Task: find the biaxial strain in the (11-20) plane at which GaAl3N4 (R-3m) has a strain normal to the plane of -0.227 %, give or take 0.050 %. Each run uses PBE in VASP. The available settings are -1.5, -0.75, +0.75 and +1.5 %. No others can be run.

A first calculation at -0.75 % gives 0.244 %. So far the value is too high. Since a crystal that is stretched in a plane usually gets thinner across it, the search moves to +0.75 %. The result is -0.222 %. That lies within the tolerance. The search is complete after two runs.